We seek the share of Hg replaced by Mg at which the density of HgTe (zinc blende) reaches 3.67 g/cm³ within 0.20 g/cm³, using calculations with SG4 in VASP 6.6.1. The accessible settings are limited to 0, 25, 50, 75 and 100 %.

Starting at 0 %, the result is 7.88 g/cm³. With the first run at an end of the range and its value too high, the remaining candidates all lie on one side. 50 % comes next and yields 5.89 g/cm³. The step was in the right direction but too short. Going further, to 75 %, gives 4.85 g/cm³. The last step went the right way but not far enough, so the next run is at 100 %, further on. It gives 3.79 g/cm³. The target of 3.67 g/cm³ is thus met within tolerance, after four runs.